The goal is the pressure at which Si3GeO8 (P-4m2) has a lattice parameter a of 5.26 Å, to within 0.01 Å. Runs use rigid-ion Morse in LAMMPS. Settings available for runs: 0, 3, 6 and 9 GPa. Intermediate values are not covered.

The first run, at 0 GPa, gives 5.33 Å. The value so far is too high. Since pressure usually shortens the lattice parameters, the next setting is 3 GPa, which gives 5.29 Å. The last two runs, joined by a straight line, point to about 5.3 GPa. The closest setting we can use is 6 GPa, giving 5.25 Å. With this result inside the tolerance, the search is complete.